At which share of As replaced by P does the bulk modulus of GaAs (zinc blende) come to 64.66 GPa, within 0.70 GPa? Calculations with GFN1-xTB in tblite are used to answer this. The available settings were limited to 0, 25, 50 and 75 %.

A first run is made at 75 % and gives 66.28 GPa. Starting at the edge of the range produced a result that was too high. The search therefore continues on the one remaining side with 50 %, for which the calculation gives 63.02 GPa. None of the settings meets the tolerance. The results for 50 % and 75 %, which are neighbours, lie on either side of 64.66 GPa. Closest is 75 % with 66.28 GPa, and linear interpolation between the two places the target near 63 %.